At what pressure does the density of Ti2Ta3NbC6 (C2) reach 10.9 g/cm³, to within 0.1 g/cm³? We answer this with calculations using PBE in VASP. We are restricted to the settings 0, 5, 10 and 20 GPa, and no other runs can be performed.

The first run, at 0 GPa, gives 10.2 g/cm³. So far the value is too low. Since pressure raises the density, the next setting should lie on the side that corrects this, and we therefore try 5 GPa, which gives 10.4 g/cm³.

From a linear estimate through the last two runs, the target should lie near 17.5 GPa. The closest setting on offer is 20 GPa, which gives 10.8 g/cm³. The result is within the tolerance of the target, so we stop here, having made three runs.